Finding a crystal with a chosen density of states near the Fermi level among crystals that contain silver

Task: among 8 crystals that contain silver, find one with a density of states near the Fermi level of 0.59 states/eV per atom, within 0.01 states/eV per atom. I compute one candidate at a time, using PW91 in GPAW 26.7.0. I relaxed all crystal structures with r2SCAN before these calculations.

Each candidate with its known mean atomic mass:

| candidate | mean atomic mass (u) |
|---|---|
| CaAg (Cmcm) | 73.97 |
| AlAg (R-3m) | 67.43 |
| AlAg (Cmmm) | 67.43 |
| Al2CuAg (Pmm2) | 56.34 |
| MgAg (Cmcm) | 66.09 |
| LiAg (Cmcm) | 57.41 |
| Ag2PbPBr (Cmmm) | 106.76 |
| YAg (Cmcm) | 98.39 |

My choice follows earlier results for crystals that contain silver, in which the density of states near the Fermi level is mostly higher where the mean atomic mass is higher. I begin with AlAg (Cmmm) and get a density of states near the Fermi level of 0.27 states/eV per atom. Below target. The next choice is YAg, with a higher mean atomic mass of 98.39 u, giving 0.88 states/eV per atom. The result is above the target, so the next pick has a lower mean atomic mass. That is CaAg, with 73.97 u, and it gives 0.59 states/eV per atom. Done: CaAg, with 0.59 states/eV per atom.